What biaxial strain in the (010) plane brings the in-plane stress of Ti2NbWO8 (P2/m) to 7.46 GPa? We accept anything within 0.80 GPa and find it with PET-OMAD-S calculations in UPET. The list of possible settings is short: -2, -1, +1 and +2 %. Nothing outside that list can be run.

At -2 %, our first calculation comes out at -7.91 GPa. Here the physics tells us where to go: more stretching needs more tensile stress. Our value is too low, so we step to +1 % and get 3.64 GPa. A straight line through the last two runs reaches the target at about +2.0 %. The nearest setting we can use is +2 %, and it gives 7.20 GPa. This result is close enough to the target of 7.46 GPa, which ends the search.